The goal is a surface energy of 1.120 J/m², within 0.050 J/m². The candidates are 11 films that contain magnesium. We calculate them one after the other with PBEsol, using Quantum ESPRESSO 7.5.

Here is the mean nearest-neighbour distance for each candidate, taken from earlier calculations.

| candidate | crystal structure | film | mean nearest-neighbour distance (Å) |
|---|---|---|---|
| MgSnO2(010) | P2_1/m | 3.5 Å | 2.0027 |
| MgCd2S3(11-20) | P3m1 | 4.1 Å | 2.4091 |
| MgCd3Se2S2(010) | Cm | 4.2 Å | 2.4499 |
| Mg3Zn2O5(100) | C2/m | 8.6 Å | 1.9780 |
| MgZnO2(010) | Cm | 8.2 Å | 1.9211 |
| MgGeN2(100) | Pna2_1 | 13.7 Å | 1.8766 |
| Mg2ZnCdO4(11-20) | R-3m | 7.7 Å | 2.0721 |
| Mg2P2O7(110) | C2/m | 10.0 Å | 1.6256 |
| MgPb(100) | Pmma | 8.0 Å | 3.1725 |
| MgO(10-10) | P6_3/mmc | 18.1 Å | 2.0030 |
| MgPb2(11-20) | P-6m2 | 3.5 Å | 3.0939 |

Among films that contain magnesium, the surface energy is mostly lower where the mean nearest-neighbour distance is larger. This is known from earlier results. We choose candidates with it in mind.

1. The search begins with MgPb2(11-20), which gives 0.510 J/m².
2. The value is below the target. So the next crystal should have a smaller mean nearest-neighbour distance. MgCd3Se2S2(010) has 2.4499 Å, and it gives 0.354 J/m².
3. With MgCd3Se2S2(010), we are further from the target than before. The rule of thumb is not exact, and the mean nearest-neighbour distance is not the whole story. We continue. Being below the target, this calls for a candidate with a smaller mean nearest-neighbour distance. Mg3Zn2O5(100), at 1.9780 Å, gives 2.669 J/m².
4. A straight line through the last two results reaches the target at a mean nearest-neighbour distance of about 2.2938 Å. The nearest remaining candidate is MgCd2S3(11-20), with 2.4091 Å. We get 0.421 J/m².
5. This is too low. So we pick a crystal with a smaller mean nearest-neighbour distance: MgO(10-10), with 2.0030 Å. It gives 1.150 J/m².

This is the crystal we were looking for.